# Target effective electron mass among crystals of space group I-4m2

The aim is to find, among 12 crystals of space group I-4m2, a crystal whose effective electron mass is 1.6 mₑ within 0.1 mₑ. Each candidate is calculated in turn with r2SCAN in VASP 6.6.1. Before these calculations, the structures were relaxed with PBE. The minimum direct gap of each candidate is known from earlier calculations. The values are listed below.

| candidate | minimum direct gap (eV) |
|---|---|
| Mg5TeSe4 | 2.604 |
| Mg2Zn3O5 | 2.010 |
| Sc2AlN3 | 2.783 |
| Al2InP2N | 0.652 |
| Zn4CdS5 | 2.198 |
| TaSi2BiO8 | 2.010 |
| Zn4CdSe5 | 1.460 |
| Zn4PbS5 | 2.001 |
| Si4SnC5 | 1.570 |
| Hf2SiSnO8 | 3.929 |
| YTaSi2O8 | 3.907 |
| Zn4CdTe5 | 1.443 |

The choice of candidates is guided by earlier results for crystals of space group I-4m2. In these, the effective electron mass is mostly larger when the minimum direct gap is larger.

The search starts with Zn4CdSe5, which gives 0.1 mₑ. The result is below the target. A larger minimum direct gap is chosen next: YTaSi2O8, with 3.907 eV, which gives 2.2 mₑ. Since the value is too high, Sc2AlN3 is taken next for its smaller minimum direct gap of 2.783 eV. The result is 0.7 mₑ. By the search rule and the results so far, the wanted crystal should have a minimum direct gap from 2.783 eV to 3.907 eV. Among the untried candidates, none has a minimum direct gap in this range. The search therefore ends here. The closest result is 2.2 mₑ, obtained for YTaSi2O8.